Aim: among 14 crystals of two elements, find one with a band gap of 2.171 eV, within 0.200 eV. Candidates are calculated one by one with r2SCAN+D3(BJ) in GPAW. Structures come from an earlier relaxation with PBE.

Already known for all candidates is the mean atomic mass:

| candidate | structure | mean atomic mass (u) |
|---|---|---|
| Si3N4 | I-43d | 20.0 |
| MgTe | zinc blende | 76.0 |
| BaCu | P6_3/mmc | 100.4 |
| Ca3La | Cu3Au type | 64.8 |
| Ga2S3 | R-3c | 47.1 |
| GaSb | zinc blende | 95.7 |
| Au5Bi | R32 | 199.0 |
| Al2Sn | Immm | 57.6 |
| AlN | zinc blende | 20.5 |
| GeO2 | P3_121 | 34.9 |
| GaN | zinc blende | 41.9 |
| Ge3N4 | P6_3/m | 39.1 |
| AlP | zinc blende | 29.0 |
| GeSe2 | I-42d | 76.9 |

Among crystals of two elements, those whose mean atomic mass is higher have mostly shown a smaller band gap in earlier results. The search uses this as a guide.

Ca3La comes first. Its band gap is 0.000 eV.

To go up, the next choice is Si3N4, whose mean atomic mass of 20.0 u is lower. It gives 4.692 eV.

A straight line through the two latest results reaches the target at a mean atomic mass of about 44.1 u. Next is GaN, the closest left at 41.9 u, giving 2.091 eV.

GaN gives 2.091 eV and meets the target, after three runs.